We search 11 crystals of space group P3m1 that contain sulfur for an effective hole mass of 0.867 mₑ within 0.010 mₑ. The effective hole mass of each candidate is calculated separately with PBE in GPAW. Earlier calculations provide the band gap for every candidate. The following table collects these values.

| candidate | band gap (eV) |
|---|---|
| Zn3CdS4 | 1.5 |
| Cd6SeS5 | 0.7 |
| MgZnCdS3 | 1.6 |
| Mg2Zn4SeS5 | 1.8 |
| Zn2Cd3HgS6 | 0.8 |
| MgS | 3.4 |
| Mg3HgSe2S2 | 1.2 |
| Cd3SeS2 | 0.6 |
| Zn5SnS6 | 0.5 |
| CdS | 1.1 |
| Ge3TeSeS | 0.4 |

For crystals of space group P3m1 that contain sulfur, earlier results link the band gap to the effective hole mass. Those with a larger band gap mostly have a larger effective hole mass. The search makes use of this trend.

For Zn2Cd3HgS6, the first candidate, the effective hole mass is 0.362 mₑ. Too low a result calls for a larger band gap. The candidate MgS, at 3.4 eV, gives 0.871 mₑ. This value is within the tolerance. The search ends with this crystal, after two runs.